Dependence of the density of states near the Fermi level of ZrOs (CsCl type) on thickness of a film with (110) faces

Calculations with PBE in CP2K are used to determine the thickness of a film with (110) faces at which ZrOs (CsCl type) has a density of states near the Fermi level of 0.606 states/eV per atom, within 0.020 states/eV per atom. Because the runs were restricted to 7, 9.3, 11.6 and 13.9 Å, intermediate settings are not considered here.

Starting at 11.6 Å, the calculation returns 0.686 states/eV per atom. With the result above the target and no direction yet known, a second run at 7 Å is needed. It gives 0.951 states/eV per atom. Since the last step moved away from the target, the search turns to the other side, to 13.9 Å, which gives 0.606 states/eV per atom. The result is close enough to the target value of 0.606 states/eV per atom, so the search ends after three runs.

The runs described above are listed below in the order in which they were carried out.

```
thickness (Å)  DOS within 0.2 eV of the Fermi level (states/eV per atom)
11.6                                                               0.686
7                                                                  0.951
13.9                                                               0.606
```